## Setting the strain along [001] under uniaxial stress to reach a wanted minimum direct gap for YTaGe2O8 (I-4m2)

Let us find the strain along [001] under uniaxial stress at which YTaGe2O8 (I-4m2) reaches a minimum direct gap of 4.610 eV, to within 0.030 eV. We try settings one at a time, calculating each with VASP at the HSE03 level. All crystal structures were first relaxed with PBEsol, and the calculations were then done on those structures. Keep in mind that results can be obtained for 0, +1.5, +3 and +4.5 % only, so those are the settings we can check.

Our first try is at +1.5 %, and it comes out at 5.008 eV. Too high so far. To see which way the value moves, we make a second run at +3 %, which gives 4.803 eV.

A linear estimate from the last two runs puts the target at roughly +4.4 %. The nearest setting we can use is +4.5 %, which gives 4.598 eV. This meets the target of 4.610 eV within the tolerance, which took three runs in all.